A screen of films that contain gallium by ionisation energy

Out of 14 films that contain gallium, which one has an ionisation energy of 5.85 eV (within 0.05 eV)? To find out, we calculated the ionisation energy for the candidates one after the other, using PBE+D4 in CP2K 2026.2. For the crystal structures we relied on a previous relaxation done with PBEsol.

From earlier calculations we already know the band gap for every candidate. These values are shown here:

| candidate | crystal structure | film | band gap (eV) |
|---|---|---|---|
| GaIn4As5(11-20) | R3m | 8.5 Å | 1.0 |
| AlGaPN(11-20) | P3m1 | 3.5 Å | 2.5 |
| AlGa3Sb4(010) | Cm | 10.8 Å | 0.5 |
| GaAs(11-20) | wurtzite | 8.0 Å | 1.4 |
| Al3Ga2SbAs4(11-20) | R3m | 6.1 Å | 0.2 |
| GaBP2(11-20) | P3m1 | 3.5 Å | 1.3 |
| Ga3In3As5P(100) | – | 12 Å, P at the surface | 1.0 |
| AlGa4As5(100) | I-4 | 9.0 Å | 0.8 |
| GaB2As3(110) | Cmc2_1 | 10.7 Å | 0.9 |
| Ga2O3(100) | C2/m | 11.9 Å | 2.2 |
| Ga2PN(11-20) | R3m | 5.3 Å | 0.7 |
| Ga3In3SbAs5(100) | – | 12 Å, Sb at the surface | 1.0 |
| GaInSb2(11-20) | R3m | 4.5 Å | 1.0 |
| GaP(110) | zinc blende | 3.8 Å | 1.8 |

For films that contain gallium, a larger band gap usually goes along with a higher ionisation energy, based on earlier results. This helped us choose the next candidate.

We started with AlGa3Sb4(010), which gives 4.54 eV. The value is below the target, so we picked GaP(110), which has a larger band gap (1.8 eV). Its result is 5.59 eV. Drawing a straight line through the two latest results, we expect the target near a band gap of 2.1 eV. The closest remaining candidate is Ga2O3(100) at 2.2 eV, which gives 7.02 eV. We made three runs in total and did not find the crystal we were after. From what we have seen so far, and following the rule that guided the search, its band gap should be somewhere between 1.8 eV and 2.2 eV. Unfortunately, no candidate we have not tried yet lies between those two values. The best we managed was 5.59 eV, for GaP(110).